### A search over biaxial strain in the (001) plane for a given volume per atom in MgAg3 (Cu3Au type)

At what biaxial strain in the (001) plane does the volume per atom of MgAg3 (Cu3Au type) come to 16.97 Å³, within 0.01 Å³? Calculations with PBEsol in VASP will settle this. The calculations are limited to a fixed set of settings, namely 0, +0.5, +1 and +1.5 %, and no values in between are available.

The first calculation is done at +0.5 %. It gives 17.04 Å³. The value so far is too high. Since stretching a crystal usually gives it more volume, the next setting should lie on the side this indicates, and so we take 0 %, which gives 16.97 Å³. This is within the tolerance, and the search is complete after two runs.